### Finding the pressure that gives CoIrGe (P6_3/mmc) a chosen volume per atom

This section searches for the pressure that gives CoIrGe (P6_3/mmc) a volume per atom of 12.54 Å³, within 0.03 Å³, using PBEsol in VASP. The available settings are 0, 3, 6 and 12 GPa. Calculations at any other setting cannot be requested.

The search begins with a run at 12 GPa, which gives 12.10 Å³. The next run uses 6 GPa. It was chosen because the value so far is too low and because pressure lowers the volume per atom. The result is 12.34 Å³.

Drawing a straight line through the last two results, we expect the target near 1.0 GPa. We run the closest available setting, 0 GPa, and get 12.61 Å³. Since the results at 0 GPa and 6 GPa bracket the target, we try 3 GPa, which lies between them, and get 12.48 Å³. No available setting meets the tolerance. The neighbouring settings 0 GPa and 3 GPa bracket the target of 12.54 Å³, yet both miss it. Of these, 3 GPa comes closest with 12.48 Å³. Interpolating linearly between their results puts the target at about 1.6 GPa.